This search targets a density of 12.89 g/cm³ (within 0.03 g/cm³) for Ta3VC4 (P2_1/m) by varying the biaxial strain in the (001) plane. All runs use PBEsol in VASP. I could only run calculations at -2, -1, 0, +1 and +2 %, so the answer is restricted to these settings.

My first run, at 0 %, gives 12.71 g/cm³. At this point my result was too low. It is known that stretching a crystal usually lowers its density, so the next setting I chose was -2 %, and it yielded 13.05 g/cm³. Drawing a straight line through the two most recent results, I place the target at about -1.1 %. The calculation at -1 %, the closest setting available, yields 12.88 g/cm³. This is close enough to 12.89 g/cm³ to meet the tolerance, and I stopped there.